We look for the biaxial strain in the (0001) plane that brings the volume per atom of Mg2SiGeO6 (R3) to 9.374 Å³, within 0.010 Å³, using MACE-MPA-0+D3(BJ) calculations in MACE. The accessible settings are limited to 0, +0.5, +1 and +1.5 %.

The first run, at 0 %, gives 9.337 Å³.

The result so far is too low. As stretching a crystal usually gives it more volume, the search moves to +1 %, which yields 9.482 Å³.

With the target between the results at 0 % and +1 %, the next setting is +0.5 %, giving 9.409 Å³.

The target 9.374 Å³ lies between the results of the neighbouring settings 0 % and +0.5 %, yet both miss the tolerance. Closest: +0.5 %, giving 9.409 Å³. Linear interpolation puts the target at about +0.26 %.